What pressure brings the lattice parameter c of Sc2AlGaN4 (R3m) to 29.8941 Å, within 0.0200 Å? This was settled by calculations with PBE, using VASP. Runs can only be carried out at the following settings: 0, 3, 6 and 9 GPa.

The first run, at 6 GPa, gave 29.7506 Å. It is known that pressure usually shortens the lattice parameters. With the current value too low, the search was therefore moved to 0 GPa, where 30.0184 Å was found. By a linear estimate through the last two runs, about 2.8 GPa would be needed. At 3 GPa, the nearest setting available, 29.8805 Å was obtained. The tolerance is met by this value, so the search was concluded.

All runs described above are listed below in the order in which they were made.

```
pressure (GPa),c (Å)
6,29.7506
0,30.0184
3,29.8805
```